Which of 15 point defects in crystals that contain cadmium had a change in volume per atom of 3.11 %, within 0.10 %? We calculated one candidate after another with LDA in VASP. Each candidate's distance to the site's neighbours, taken from earlier calculations, is given in the table.

| candidate | crystal structure | defect | mean distance to neighbours (Å) |
|---|---|---|---|
| Cd3HgTe3Se | R3m | Cl-doped, cell of 32 atoms | 2.90 |
| MgZn3Cd2O6 | P3m1 | Ga-doped, cell of 36 atoms | 1.85 |
| Zn3CdO4 | P3m1 | 16.7% Al | 1.85 |
| MgCdTe2 | P4/mmm | In-doped, cell of 32 atoms | 2.96 |
| Ga2Cd3SnO8 | Cm | 6.25% N | 2.07 |
| ZnCdPF | P-6m2 | Ge-doped, cell of 32 atoms | 2.46 |
| ZnCdSe2 | R3m | Mg-doped, cell of 28 atoms | 2.57 |
| Cd5Te4S | R3m | 8.33% Sb | 2.70 |
| ZnCdSn2O6 | R3 | Cu-doped, cell of 40 atoms | 2.16 |
| MgZn4CdO6 | P3m1 | N-doped, cell of 36 atoms | 1.94 |
| Cd4Se3S | Cm | 16.7% As | 2.55 |
| Cd4PbSe5 | Imm2 | 12.5% Al | 2.41 |
| Mg4CdCuO6 | P2/m | 16.7% N | 2.14 |
| ZnCdTe2 | P-4m2 | Bi-doped, cell of 32 atoms | 3.02 |
| MgCdSeS | R3m | 14.3% Br | 2.76 |

The choice was guided by earlier results for point defects in crystals that contain cadmium: a larger distance to the site's neighbours mostly went with a larger change in volume per atom.

The change in volume per atom of Cd4Se3S with 16.7% As, the first candidate, was -0.45 %. Too low: the next choice was Bi-doped ZnCdTe2, whose distance to the site's neighbours was larger at 3.02 Å. The result was 3.11 %. This crystal was the one sought, which ended the search.